Runs with LDA in CP2K search for the strain along the line at right angles to a shortest lattice vector under uniaxial stress that brings the band gap of BiSbS3 (single layer) to 0.776 eV, within 0.001 eV. The available settings are -1.5, -0.75, 0, +0.75 and +1.5 %, and nothing in between can be run.

A first calculation at +0.75 % returns 0.712 eV. Too low so far. With a single point the direction is unknown, so -0.75 % is tried next, giving 0.773 eV. Going the same way, the search continues at -1.5 %. Result: 0.778 eV. With -1.5 % and -0.75 % adjacent and the target of 0.776 eV between their results, the search can go no further. Each misses the tolerance. The closer one is -1.5 %, giving 0.778 eV. A line through both results meets the target at about -1.20 %.